# Among films with (111) faces: a crystal with a target electron affinity

The search is among 13 films with (111) faces. The target is an electron affinity of 3.48 eV, within 0.10 eV. Calculations are made singly, with HSE06 in VASP 6.6.1. Before these calculations, the structures had been relaxed with PBE.

Earlier work provides band gap for each candidate, as listed in the following table.

```json
[
  {"candidate": "PbF2(111)", "crystal structure": "fluorite", "film": "13.8 Å", "band gap (eV)": 5.661},
  {"candidate": "Cu2O(111)", "crystal structure": "Pn-3m", "film": "7.5 Å", "band gap (eV)": 1.897},
  {"candidate": "Sr3H4Cl2(111)", "crystal structure": "–", "film": "10 Å, Cl at the surface", "band gap (eV)": 3.075},
  {"candidate": "BaF2(111)", "crystal structure": "fluorite", "film": "3.6 Å", "band gap (eV)": 7.331},
  {"candidate": "Cs2TeCl6(111)", "crystal structure": "Fm-3m", "film": "12.5 Å", "band gap (eV)": 3.665},
  {"candidate": "Rb2TiCl6(111)", "crystal structure": "Fm-3m", "film": "17.7 Å", "band gap (eV)": 3.549},
  {"candidate": "Ge(111)", "crystal structure": "diamond", "film": "16.6 Å, H-capped", "band gap (eV)": 0.839},
  {"candidate": "SrH2(111)", "crystal structure": "–", "film": "10 Å, H at the surface", "band gap (eV)": 2.590},
  {"candidate": "Sr3H4Br2(111)", "crystal structure": "–", "film": "10 Å, Br at the surface", "band gap (eV)": 3.000},
  {"candidate": "Sr3H2F4(111)", "crystal structure": "–", "film": "10 Å, H at the surface", "band gap (eV)": 5.353},
  {"candidate": "Sr3Cl2F4(111)", "crystal structure": "–", "film": "10 Å, Cl at the surface", "band gap (eV)": 6.791},
  {"candidate": "SrF2(111)", "crystal structure": "–", "film": "10 Å, F at the surface", "band gap (eV)": 8.104},
  {"candidate": "Rb2SnBr6(111)", "crystal structure": "Fm-3m", "film": "19.1 Å", "band gap (eV)": 2.466}
]
```

Earlier results for films with (111) faces show that those with a larger band gap mostly have a smaller electron affinity. This is used to guide the choice.

The first candidate is Rb2SnBr6(111). Its electron affinity comes out as 4.79 eV.

The value is too high. The next candidate, Sr3H2F4(111), has a larger band gap (5.353 eV). For it, 1.05 eV is obtained.

From a straight line through the last two results, about 3.477 eV is expected for the band gap. Rb2TiCl6(111) is nearest among those left, with 3.549 eV. It gives 4.11 eV.

A straight line through the last two results puts the target at a band gap of about 3.920 eV. Of the crystals left, Cs2TeCl6(111) comes nearest, with 3.665 eV. It gives 3.08 eV.

Among the untried candidates, none has a band gap between 3.549 eV and 3.665 eV. This interval is where the wanted crystal is expected, given the results so far and the search rule. The search is therefore ended without a hit. The closest value was 3.08 eV, for Cs2TeCl6(111).